Here is a search problem. For WSi2 (I4/mmm), at which biaxial strain in the (110) plane does the volume per atom come to 13.67 Å³ within 0.07 Å³? The runs use PET-MAD-S 1.6 in UPET. For this exercise, a calculation can be done at -3, -1.5, 0, +1.5 and +3 %, but not in between or beyond these values.

Run one is at 0 % and yields 13.33 Å³. The value so far is too low. Since stretching a crystal usually gives it more volume, the next setting should be +1.5 %. It gives 13.67 Å³. This is within the tolerance, so the search ends here.